## Finding the strain along [0001] under uniaxial stress at which TiNbN2 (P-6m2) reaches a given density

In this exercise, the strain along [0001] under uniaxial stress is varied until the density of TiNbN2 (P-6m2) equals 6.96 g/cm³ within 0.01 g/cm³. The values are calculated with PBEsol using Quantum ESPRESSO. The search is restricted to the settings at which runs can be performed, namely 0, +1, +2 and +3 %.

We begin at 0 %, which yields 7.09 g/cm³.

Because stretching a crystal usually lowers its density, a result that is too high tells us on which side of the current setting to look. The next run uses +1 % and yields 7.05 g/cm³.

A straight line through the last two runs reaches the target at about +3.2 %. The nearest available setting is +3 %, which gives 6.96 g/cm³.

The result is within the tolerance, so the target of 6.96 g/cm³ is met and no further runs are needed.